Calculations with WC in FLEUR, carried out for one candidate at a time, are used to find which of 12 crystals that contain hydrogen has a band gap of 2.3 eV within 0.1 eV. The crystal structures were relaxed beforehand with PBEsol.

For each candidate, the mean atomic mass is available in advance:

```json
[
  {"candidate": "CaGaGeH (P3m1)", "mean atomic mass (u)": 46},
  {"candidate": "Ca2HN (P-3m1)", "mean atomic mass (u)": 24},
  {"candidate": "NaLi2H3 (P-3m1)", "mean atomic mass (u)": 7},
  {"candidate": "LiAlH4 (P-43m)", "mean atomic mass (u)": 6},
  {"candidate": "Ag2PdH2 (I4/mmm)", "mean atomic mass (u)": 65},
  {"candidate": "VH2 (fluorite)", "mean atomic mass (u)": 18},
  {"candidate": "Cs4H3F (Pm-3m)", "mean atomic mass (u)": 69},
  {"candidate": "KNaPdH4 (I-4m2)", "mean atomic mass (u)": 25},
  {"candidate": "Mg2RuH6 (Fm-3m)", "mean atomic mass (u)": 17},
  {"candidate": "LuH2 (fluorite)", "mean atomic mass (u)": 59},
  {"candidate": "Na2PtH4 (I4/mmm)", "mean atomic mass (u)": 35},
  {"candidate": "NaLiH2 (P4/mmm)", "mean atomic mass (u)": 8}
]
```

Among crystals that contain hydrogen, a higher mean atomic mass has in earlier results mostly gone together with a smaller band gap, and the selection follows this relation.

The search begins with NaLiH2, whose band gap comes out as 3.6 eV. As the result exceeds the target, the next candidate has a higher mean atomic mass. This is KNaPdH4, at 25 u, which gives 2.3 eV. With its result inside the tolerance, this crystal is the one sought, and no further candidates are examined.